The question for this entry: at which pressure does the lattice parameter c of ZrTi2Pb3O9 (Cmmm) reach 3.972 Å, within 0.003 Å? We answer it with r2SCAN+rVV10 calculations in the unnamed plane-wave code. Only 0, 2, 4, 6 and 8 GPa are available as settings for a run.

Starting point: 0 GPa, which gives 4.022 Å. The current result is too high. It helps to recall that pressure usually shortens the lattice parameters. Following that, we moved to 2 GPa, with a result of 4.008 Å. Fitting a straight line to the last two runs gives an estimate of about 7.1 GPa. We take 8 GPa, as close as we can get, and obtain 3.970 Å. This is close enough to the target of 3.972 Å, and the search stops after three runs.